### A search of point defects in crystals that contain mercury for a given change in volume per atom

Task: find which of 11 point defects in crystals that contain mercury has a change in volume per atom of 1.034 %, within 0.100 %. Change in volume per atom is calculated one candidate at a time with SevenNet-l3i5 in SevenNet 0.13.0.

The distance to the site's neighbours of each candidate is known from earlier calculations and is listed below.

\begin{tabular}{lrrr}
\hline
candidate & crystal structure & defect & mean distance to neighbours (Å) \\
\hline
Cu2HgSiTe4 & I-42m & Br-doped, cell of 32 atoms & 3.0183 \\
GaCuHg2Te4 & I-4 & Zn-doped, cell of 40 atoms & 2.6872 \\
Cd5HgSe5S & R3 & Sb-doped, cell of 48 atoms & 2.8081 \\
Ag2HgGeTe3S & Cm & P-doped, cell of 32 atoms & 2.4215 \\
MgZn2HgS4 & P3m1 & 6.25\% N & 2.0587 \\
Hg2SeS & P3m1 & Al-doped, cell of 32 atoms & 2.4209 \\
Ba2Hg3Pd7O14 & C2/m & Sn-doped, cell of 26 atoms & 2.0408 \\
Cu2HgSiSe4 & I-4 & Ga-doped, cell of 32 atoms & 2.4554 \\
Hg5Te3Se2 & R3m & Cd-doped, cell of 30 atoms & 2.8488 \\
Cd2HgS3 & Imm2 & Al-doped, −0.75\% biaxial strain in the (001) plane, cell of 30 atoms & 2.2975 \\
Zn3Hg3SeS5 & P3m1 & B-doped, cell of 36 atoms & 2.0202 \\
\hline
\end{tabular}

Earlier results for point defects in crystals that contain mercury mostly pair a larger distance to the site's neighbours with a larger change in volume per atom. The next candidate is chosen on that basis.

Starting with Al-doped Hg2SeS, the calculated change in volume per atom is -1.431 %. The result is below target. Next is Cd-doped Hg5Te3Se2, with a larger distance to the site's neighbours of 2.8488 Å, giving -0.088 %. The value is too low. Br-doped Cu2HgSiTe4, whose distance to the site's neighbours is larger at 3.0183 Å, gives 1.067 %. The result lies within the tolerance, so the search stops at this crystal.